We want to find the share of Ni replaced by Cu that brings the mean nearest-neighbour distance of AlNi (CsCl type) to 2.5438 Å, give or take 0.0050 Å, using PBE in GPAW 26.7.0. Runs can be done at 0, 25, 50, 75 and 100 %, but not at any setting in between or beyond.

At 75 %, the first result is 2.5658 Å.

We are above the target, and with only one run we cannot say which way to go. Trying 50 % gives 2.5454 Å.

That is close enough to the target of 2.5438 Å, so the search ends after two runs.